### Selection of crystals of four elements by elastic constant C13

The aim was to find which of 13 crystals of four elements had an elastic constant C13 of 110 GPa, within 6 GPa. The elastic constant C13 was calculated for one candidate at a time with MACE-MPA-0 in MACE. For each candidate, the volume per atom from earlier calculations is given here.

```
candidate	structure	volume per atom (Å³)
BaZrAl2O6	P4/mmm	10.88
AgPt2BiO4	I4/mmm	13.89
BaSr2Sn3O9	P-3m1	14.14
Sc4AlGaAs6	P3m1	27.32
MnFe2Co2Ni	P4/mmm	11.82
LaRu2BiO6	R3	12.71
Mg4SiSn3N8	P3m1	13.51
Al2GaIn2As5	R3m	25.79
Ta2NbVC3	R3m	11.76
BaLi4Se2I2	P4/mmm	30.81
Al2Ga4As5N	P3m1	21.60
TiNbVN3	P3m1	9.65
Al3NiCuRu	P3m1	12.94
```

For crystals of four elements, earlier results indicated that the elastic constant C13 is mostly lower where the volume per atom is larger. This was used to pick candidates.

The first candidate was BaSr2Sn3O9, with an elastic constant C13 of 83 GPa. To raise the value, a smaller volume per atom was needed. Ta2NbVC3, with a volume per atom of 11.76 Å³, came next and gave 190 GPa. From the last two results, a straight line pointed to a volume per atom of about 13.54 Å³. The remaining crystal closest to this was Mg4SiSn3N8, with 13.51 Å³. Its result was 81 GPa. The straight line through the two latest results met the target at a volume per atom of about 13.04 Å³, and Al3NiCuRu, at 12.94 Å³, was the nearest candidate left. It gave 92 GPa. The result was below the target, and the next candidate was chosen with a smaller volume per atom. This was MnFe2Co2Ni (11.82 Å³), which gave 154 GPa. Being too high, this pointed to a crystal with a larger volume per atom. The choice was LaRu2BiO6, with 12.71 Å³, and it gave 110 GPa. This was the crystal that had been looked for, and the search ended after six runs.